We are looking among 17 crystals that contain aluminium for one with a mean nearest-neighbour distance of 2.46 Å, give or take 0.04 Å. Candidates are calculated one by one with PET-OMat-S in UPET 0.3.1. Each candidate's mean atomic mass is known beforehand and is listed here.

| candidate | mean atomic mass (u) |
|---|---|
| YAl8Fe4 (I4/mmm) | 40.6 |
| Al6GaBP8 (P1) | 30.6 |
| Al8Ag2PtRu (C2) | 60.6 |
| Al2Ga3Sb4P (Cm) | 78.1 |
| CaEuAl8 (Cmmm) | 40.8 |
| MnAl5Co2AuPt (Pm) | 70.0 |
| CeAl4 (I4/mmm) | 49.6 |
| ZnAl6SiN8 (Pm) | 23.0 |
| Al5RhMo2 (P4/mmm) | 53.7 |
| AlNi2 (I4/mmm) | 48.1 |
| Al3BP4 (Amm2) | 27.0 |
| Al3Ga2InAs6 (Cm) | 65.4 |
| AlAsO4 (P3_121) | 27.7 |
| Al4AsP3 (Pm) | 34.5 |
| Al3SbPN (P3m1) | 41.3 |
| AlIn2Sb3 (C222_1) | 103.7 |
| CaAl2Pb2 (P-3m1) | 101.7 |

Earlier work on crystals that contain aluminium gives a useful rule of thumb: higher mean atomic mass, mostly larger mean nearest-neighbour distance. That is what steers the next pick. Starting with Al3SbPN, we get a mean nearest-neighbour distance of 2.19 Å. Too low. Next is Al8Ag2PtRu, whose mean atomic mass is higher at 60.6 u, and it gives 2.62 Å. From the last two runs, a linear estimate suggests a mean atomic mass near 53.4 u. Al5RhMo2 is closest among the rest at 53.7 u, and it comes out at 2.70 Å. The result for Al5RhMo2 goes the opposite way from what the rule of thumb suggests. Clearly more than mean atomic mass is at play here. We keep going. Since the value is too high, we try AlNi2, which has a lower mean atomic mass of 48.1 u. Result: 2.45 Å. That matches the target of 2.46 Å, and the search ends with this crystal.